Which of these 10 elemental crystals has a bulk modulus of 332.4 GPa, within 10.0 GPa? We calculate the bulk modulus one candidate at a time, using WC in SIESTA.

Mean nearest-neighbour distance for each candidate, known from earlier calculations:

| candidate | structure | mean nearest-neighbour distance (Å) |
|---|---|---|
| In | I4/mmm | 3.30 |
| W | bcc | 2.74 |
| Al | P6_3/mmc | 2.83 |
| Ge | Pm-3m | 2.70 |
| Na | I4/mmm | 3.62 |
| Fe | hcp | 2.39 |
| Bi | Pm-3m | 3.23 |
| Pd | P6_3/mmc | 2.74 |
| Pb | fcc | 3.52 |
| Ta | bcc | 2.84 |

The choice follows a trend seen in earlier results. For elemental crystals, those with a larger mean nearest-neighbour distance mostly have a lower bulk modulus.

Ta is calculated first and gives 211.7 GPa. Too low. We choose Fe, with a smaller mean nearest-neighbour distance of 2.39 Å. It gives 335.7 GPa. This is the crystal that was looked for. The search ends after two runs.